### Search for a target bulk modulus among crystals that contain magnesium

Among 10 crystals that contain magnesium, a crystal with a bulk modulus of 110 GPa, within 3 GPa, is sought. Candidates are calculated one after another with PET-OMat-S, using UPET. For each candidate, the volume per atom has already been calculated. The values are as follows.

| candidate | volume per atom (Å³) |
|---|---|
| Mg4CdCoO6 (P-3m1) | 10.3 |
| Mg3Zn3Cd2S8 (Cmm2) | 22.7 |
| MgCdPCl (Pmm2) | 27.4 |
| Mg5TeSe2S2 (I-4m2) | 26.7 |
| Mg2Cd3TeSe4 (Cm) | 30.0 |
| Li3MgAg4 (Im-3m) | 16.9 |
| MgSnN2 (P3m1) | 14.5 |
| Mg3ZnCdTe5 (Pm) | 33.9 |
| Mg2ZnTeSe2 (Immm) | 22.3 |
| MgHg3Te2Se2 (P3m1) | 33.1 |

Among crystals that contain magnesium, earlier results indicate that a larger volume per atom mostly goes with a lower bulk modulus. The search uses this as a guide.

The first calculation concerns Mg3Zn3Cd2S8. Its bulk modulus comes out at 59 GPa. The result lies below the target. Moving to a smaller volume per atom, the next candidate is Mg4CdCoO6 (10.3 Å³), which gives 143 GPa. On a linear estimate from the last two results, the target corresponds to a volume per atom of about 15.2 Å³. The nearest remaining candidate is MgSnN2, with 14.5 Å³. It gives 111 GPa. This crystal is therefore the one sought, and the search ends here.